In-plane stress of TaNb2CN2 (Imm2) as a function of biaxial strain in the (001) plane

For TaNb2CN2 (Imm2), we look for the biaxial strain in the (001) plane at which the in-plane stress equals -7.6 GPa within a tolerance of 1.0 GPa. The answer is found by running MACE-MPA-0 calculations in MACE at several settings. Because runs are possible only at -3, -1.5, +1.5 and +3 %, any setting outside this list lies beyond what the data set can address.

The first run, at +3 %, gives 10.6 GPa. The value so far was too high, and since more stretching needs more tensile stress, the search moved to +1.5 %, which gave 5.7 GPa. A linear estimate from the last two runs places the target near -2.6 %, so the next run is made at the nearest available setting, -3 %. It yields -15.6 GPa. A straight line through the last two runs reaches the target at about -1.3 %. The nearest available setting is -1.5 %, and the run there gives -7.0 GPa. As this lies within the tolerance of the target, the search ended at this point.